There are 10 crystals of the CdI2 type to choose from. The aim is a minimum optical phonon frequency of 170.27 cm⁻¹, within 5.00 cm⁻¹. Candidates are calculated one after the other with r2SCAN+rVV10 in the unnamed code.

We already have the volume per atom of each candidate from earlier calculations. The values are as follows.

```
candidate  volume per atom (Å³)
SiTe2                      28.0
TaS2                       19.5
PtTe2                      24.9
HfO2                       13.7
HfSe2                      25.2
NbSe2                      22.0
CoBr2                      24.3
ZrS2                       22.8
HfS2                       22.4
CoCl2                      20.5
```

For crystals of the CdI2 type, earlier results link volume per atom and minimum optical phonon frequency. When the volume per atom is larger, the minimum optical phonon frequency is mostly lower. This guides the search. First, NbSe2 is calculated. Its minimum optical phonon frequency is 151.11 cm⁻¹. Since the result is too low, the next candidate has a smaller volume per atom. It is CoCl2, whose volume per atom is 20.5 Å³. The calculation gives 167.35 cm⁻¹. The search is complete. CoCl2 reaches 167.35 cm⁻¹, within the tolerance.